Among 11 crystals of space group R-3m, we seek one with a mean nearest-neighbour distance of 2.75 Å within 0.03 Å. The mean nearest-neighbour distance is calculated for one candidate at a time with PET-OMat-S in UPET. For every candidate, the mean atomic mass is available beforehand and is summarized in the table.

| candidate | mean atomic mass (u) |
|---|---|
| LiInO2 | 38.44 |
| KNaCl2 | 33.25 |
| Nb3CrN4 | 48.34 |
| NiSn | 88.70 |
| Mg6Sb3As | 58.60 |
| Mg6SbAs3 | 49.24 |
| AgAu | 152.42 |
| Mg2NCl | 24.52 |
| TaAlW2Mo4 | 119.93 |
| LaScH4 | 31.32 |
| AlCu4 | 56.23 |

For crystals of space group R-3m, prior data suggest that the mean atomic mass and the mean nearest-neighbour distance rise together: a higher mean atomic mass mostly coincides with a larger mean nearest-neighbour distance. This relation is used to guide the search. We begin with Mg2NCl, for which the mean nearest-neighbour distance comes out as 2.32 Å. The result being too low, the search proceeds to NiSn, whose mean atomic mass of 88.70 u is higher. It returns 2.68 Å. This result is too low, so a crystal with a higher mean atomic mass is chosen next: TaAlW2Mo4, with a mean atomic mass of 119.93 u. It gives 2.73 Å. This identifies the crystal sought, and no further candidates need to be examined.